Identification of a crystal with a target formation energy among crystals of space group I-4

For a set of 12 crystals of space group I-4, a candidate with a formation energy of -1.1246 eV/atom, within 0.0800 eV/atom, was sought. The calculations were performed with GPAW 26.7.0 and PBEsol, one candidate at a time.

For each candidate, the volume per atom obtained in earlier calculations is summarized in the table below.

\begin{tabular}{lr}
\hline
candidate & volume per atom (Å³) \\
\hline
YPS4 & 21.99 \\
GaIn2SbAs4 & 28.28 \\
CaMgPb2P4 & 28.21 \\
Cu2ZnSnS4 & 19.50 \\
CaCdMo2O8 & 12.46 \\
ZnAu2SnS4 & 22.18 \\
InAsS4 & 24.97 \\
ZnCu2PbS4 & 20.24 \\
ZnHgSiS4 & 21.22 \\
Zr5SiN8 & 12.90 \\
SiGeO4 & 15.37 \\
ZnBeGaCuS4 & 17.54 \\
\hline
\end{tabular}

The choice of the next candidate was based on earlier results for crystals of space group I-4, according to which a larger volume per atom is mostly accompanied by a higher formation energy.

A value of -0.4983 eV/atom was obtained for the first candidate, Cu2ZnSnS4.

The value being above the target, the next candidate was SiGeO4, which has a smaller volume per atom (15.37 Å³). It gave -2.1873 eV/atom.

According to a linear estimate, the target corresponded to a volume per atom of about 17.97 Å³. The next candidate was ZnBeGaCuS4 (17.54 Å³), which gave -0.7819 eV/atom.

The search was ended without a match after three runs. From the results obtained and the rule used to guide the search, the wanted crystal would be expected to have a volume per atom between 15.37 Å³ and 17.54 Å³, but none of the untried candidates falls within this interval. The closest value was found for ZnBeGaCuS4, at -0.7819 eV/atom.